Lattice parameter a of ZnTe (zinc blende) and the share of Zn replaced by Pb required for a given value

This entry determines, by calculations with SevenNet-l3i5+D3(BJ) in SevenNet, the share of Zn replaced by Pb that brings the lattice parameter a of ZnTe (zinc blende) to 7.2466 Å within 0.0600 Å. The settings open to calculation are restricted to 0, 25, 75 and 100 %.

The search begins at 0 %, which gives 6.0963 Å. The search began at the end of the range. That first value was too low. So the remaining settings all lie on one side. Next comes 75 %, which gives 6.9430 Å. Further along in the same direction, at 100 %, the result is 7.2251 Å. That result lies within the tolerance, and the search is complete.